**Selecting among crystals of space group R-3 by formation energy**

The aim is to find, among 10 crystals of space group R-3, a crystal whose formation energy comes to -0.588 eV/atom within 0.090 eV/atom. The formation energy of one candidate at a time is calculated with LDA in GPAW. For each candidate, the volume per atom is already available from earlier calculations and is collected in the table that follows.

| candidate | volume per atom (Å³) |
|---|---|
| MgGeS3 | 18.34 |
| Al6Ag | 15.94 |
| Al6Cu | 15.01 |
| SiGe3O8 | 8.19 |
| Ga2O3 | 10.19 |
| SiSn3O8 | 9.79 |
| MgTiBi2O6 | 11.85 |
| YMo6S8 | 16.97 |
| CuAuSn2 | 19.85 |
| Li2NbSbO6 | 10.17 |

Since earlier results for crystals of space group R-3 show that those with a larger volume per atom mostly also have a higher formation energy, the volume per atom served as a guide in choosing the next candidate.

The search begins with Ga2O3, and the calculation gives -2.114 eV/atom. Being below the target, this calls for a larger volume per atom. The next candidate is therefore MgGeS3, whose volume per atom of 18.34 Å³ leads to -0.800 eV/atom. Drawing a straight line through the two most recent results places the target near a volume per atom of 19.65 Å³. The nearest remaining candidate is CuAuSn2 (19.85 Å³), which yields -0.150 eV/atom. The search ended after three runs without a match. Taken together, the results so far and the rule that guided the search point to a crystal with a volume per atom between 18.34 Å³ and 19.85 Å³, but none of the untried candidates falls in that range. The closest result was that of MgGeS3, at -0.800 eV/atom.